The mean nearest-neighbour distance of SiC (R3m) should come to 1.870 Å, within 0.001 Å. The strain along [1-100] under uniaxial stress that achieves this is sought with PBEsol in VASP. The available settings are -2.4, -1.6, -0.8 and 0 %, and nothing in between can be run.

Run one: 0 %, giving 1.886 Å. Because stretching a crystal usually moves its atoms apart, a value that is too high calls for a move toward −0.8 %. There the result is 1.878 Å. By a linear estimate, the target lies near −1.60 %. The next run uses the nearest setting, −1.6 %, and returns 1.870 Å. Close enough to 1.870 Å. The search stops after three runs.